For TbNi4Si (Cmmm), the mean nearest-neighbour distance should reach 2.445 Å, within 0.001 Å. The task is to find the biaxial strain in the (001) plane at which this happens. Each run is a PBE calculation in VASP. Runs are possible only at the following settings: -1, -0.5, 0, +0.5 and +1 %.

I started at −1 %. This gives 2.440 Å.

So far the result is too low. Since stretching a crystal usually moves its atoms apart, the next setting should be 0 %. The run with 0 % gives 2.450 Å.

Following a straight line through the last two points, the target lies near −0.50 %. The next run is therefore at −0.5 %. It gives 2.445 Å.

This value is close enough to 2.445 Å. No further runs are needed.